# Searching crystals of space group C2/m for a given shear modulus

The goal: among 9 crystals of space group C2/m, find a shear modulus of 81.2 GPa. Within 1.0 GPa is fine. The shear modulus comes from MEAM, run in LAMMPS, candidate by candidate. We already know the mean nearest-neighbour distance of each candidate from earlier calculations. Here they are.

```
candidate	mean nearest-neighbour distance (Å)
CoPt	2.6230
NiCu4	2.5272
Fe2Co4Ni	2.4850
Fe6Co	2.4619
FeCo3	2.4833
Ni2Cu5	2.5233
CoNi6	2.4893
Ni4Pd	2.5001
CoNi4	2.4901
```

Here is a useful trend. Among crystals of space group C2/m, when the mean nearest-neighbour distance is larger, the shear modulus is mostly lower. Earlier results show this. We follow it. First candidate: NiCu4. Result: 58.7 GPa. That's below the target. We go for a smaller mean nearest-neighbour distance: Fe6Co, with 2.4619 Å. Result: 81.0 GPa. So this is the crystal we were looking for.